Which of 11 crystals of space group P3m1 that contain phosphorus has a maximum zone-centre phonon frequency without LO shift of 333.3 cm⁻¹, within 20.0 cm⁻¹? This is answered by calculating the maximum zone-centre phonon frequency without LO shift of one candidate at a time, with MACE-MPA-0 in MACE. Below, the candidates are listed with their mean atomic mass, which did not need to be calculated for the search.

| candidate | mean atomic mass (u) |
|---|---|
| SrMgCuP2 | 47.48 |
| InB5Sb4P2 | 59.82 |
| BaCd2SbP | 102.98 |
| Al2SbP3 | 44.77 |
| AlGaBP3 | 33.41 |
| B6Sb2P3N | 34.61 |
| Al3AsP2 | 36.30 |
| Al5InPN5 | 29.23 |
| CaCd2SbP | 83.53 |
| Ga6As5P | 68.66 |
| SrCd2SbP | 93.03 |

Within crystals of space group P3m1 that contain phosphorus, previous results show an opposite trend between the two properties: as the mean atomic mass increases, the maximum zone-centre phonon frequency without LO shift mostly decreases. The next candidate is chosen with this in mind.

1. CaCd2SbP is calculated first, with a result of 194.3 cm⁻¹.
2. To bring the result up, the search picks a crystal with a lower mean atomic mass: Ga6As5P (68.66 u). It gives 339.4 cm⁻¹.

This crystal meets the target of 333.3 cm⁻¹, which ends the search.